Search over biaxial strain in the (010) plane for a wanted mean nearest-neighbour distance of ZnHg2Te3 (Imm2)

At which biaxial strain in the (010) plane does the mean nearest-neighbour distance of ZnHg2Te3 (Imm2) come to 2.675 Å, within 0.001 Å? Calculations with LDA, run in the unnamed plane-wave code, are used to settle this. Runs are possible only at the following settings: -0.75, 0, +0.75 and +1.5 %.

A first calculation at 0 % yields 2.661 Å. It is known that stretching a crystal usually moves its atoms apart. With the value so far too low, the workflow continues on the side this indicates and calculates +0.75 %, which yields 2.668 Å. Following a straight line through the previous two runs, the target should lie near +1.50 %. The nearest setting that can be used is +1.5 %, and it yields 2.675 Å. The value is close enough to the target, and the workflow ends the search at this point.